Which share of Hf replaced by Zr gives HfO2 (Pca2_1) a static permittivity of 26.24, within 0.20? This is found by calculation, with PBEsol in the unnamed code. Calculations are limited to 0, 25, 50, 75 and 100 %.

The search begins at 25 %, which gives 23.19.

The value is below the target. With only one run the direction is unclear, so 0 % is tried next, giving 22.26.

The last step went the wrong way. Next is 75 %, on the other side, which gives 25.14.

The step was in the right direction but fell short. A run at 100 % gives 26.19.

This lies close enough to the target of 26.24, and the search stops after four runs.